**Screening crystals that contain yttrium for a given maximum zone-centre phonon frequency without LO shift**

This section identifies which of 12 crystals that contain yttrium reaches a maximum zone-centre phonon frequency without LO shift of 163 cm⁻¹ to within 20 cm⁻¹. Each candidate is calculated in turn with PET-MAD-S 1.6 in UPET. The mean atomic mass of each candidate is already known and is listed below.

| candidate | mean atomic mass (u) |
|---|---|
| YGa5N6 (P3m1) | 43.5 |
| YPb2 (P6/mmm) | 167.8 |
| Y2GaPb2As (Amm2) | 122.8 |
| LaYPt4Si4 (P4mm) | 112.0 |
| LiY6In (P-6m2) | 81.9 |
| YAlGaN3 (Imm2) | 37.9 |
| YScInN3 (I4mm) | 48.5 |
| Y2GaBP4 (Pm) | 47.8 |
| Y3Sc2GaN6 (Cm) | 42.5 |
| Y2ScBN4 (P2/m) | 36.2 |
| NaYF4 (R-3m) | 31.3 |
| YSc2Al3N6 (Cm) | 28.7 |

Earlier results for crystals that contain yttrium show that those with a higher mean atomic mass mostly have a lower maximum zone-centre phonon frequency without LO shift. This guides the choice of candidates.

The first candidate is Y2GaBP4, with a calculated maximum zone-centre phonon frequency without LO shift of 696 cm⁻¹. Being above the target, the result calls for a higher mean atomic mass. The next candidate, YPb2 at 167.8 u, gives 91 cm⁻¹. This is below the target, so a crystal with a lower mean atomic mass is next: LaYPt4Si4, with 112.0 u. It gives 368 cm⁻¹. To lower the result, we select Y2GaPb2As, with a higher mean atomic mass of 122.8 u. Its value is 175 cm⁻¹. It is the crystal that was looked for, and the search ends here.